**Choosing the biaxial strain in the (0001) plane at which Hg3SO6 (P3_121) attains a required minimum direct gap**

We want the biaxial strain in the (0001) plane at which Hg3SO6 (P3_121) has a minimum direct gap of 0.936 eV, within 0.030 eV. To find it, runs are made with r2SCAN+rVV10 in VASP. The crystal structures had been relaxed beforehand with another method, r2SCAN+D3(BJ). Calculations can be run only at the following settings: -1.2, 0, +1.2 and +2.4 %.

A first calculation at 0 % yields 1.131 eV. That is too high, and one run does not show which way to go, so a second run is made at -1.2 %. It gives 1.317 eV. From the last two runs, a linear estimate places the target near +1.3 %. The run at +1.2 %, the nearest available, yields 0.932 eV. Since this is close enough to 0.936 eV, the search ends at this point.